## Search over strain along [1-100] under uniaxial stress for a target volume per atom of Ti3Co3Si2Ge (P-6)

For Ti3Co3Si2Ge (P-6), the question is which strain along [1-100] under uniaxial stress gives a volume per atom of 12.506 Å³ within 0.010 Å³. Each run is an LDA calculation in Quantum ESPRESSO. The entries for this crystal cover -2.4, -1.2, 0, +1.2 and +2.4 % and no other settings.

First run: 0 %, giving 12.427 Å³. The last result is too low. As stretching a crystal usually gives it more volume, the next candidate is +1.2 %, whose run gives 12.486 Å³.

Right direction, not far enough: the next run is at +2.4 %, giving 12.544 Å³. Neither +1.2 % nor +2.4 %, two neighbouring settings, gives a result within the tolerance, although the target of 12.506 Å³ lies between them. Setting +1.2 % is closer, with 12.486 Å³. The target would be reached at about +1.6 % on a straight line between the two.